Biaxial strain in the (001) plane and the strain normal to the plane of WMoSi3Ge (P4mm)

This search looked for the biaxial strain in the (001) plane that brought the strain normal to the plane of WMoSi3Ge (P4mm) to -0.76 %, within 0.09 %, using MACE-MPA-0 calculations in MACE. The settings open to the runs were limited to -2, -1, +1 and +2 %.

At +2 %, the first result was -0.92 %.

The last value was too low. The next setting, -1 %, was taken from the side indicated by the fact that a crystal that is stretched in a plane usually gets thinner across it, and the run gave 0.49 %.

Since the results at -1 % and +2 % were on either side of the target, +1 % was tried next and gave -0.47 %.

The search ended without a match. Settings +1 % and +2 % are neighbours, and their results bracketed -0.76 %, yet both fell outside the tolerance. +2 % came closest at -0.92 %, and linear interpolation placed the target near +1.6 %.

All runs described above are listed below in the order in which they were carried out.

| strain (%) | normal strain (%) |
|---|---|
| 2 | -0.92 |
| -1 | 0.49 |
| 1 | -0.47 |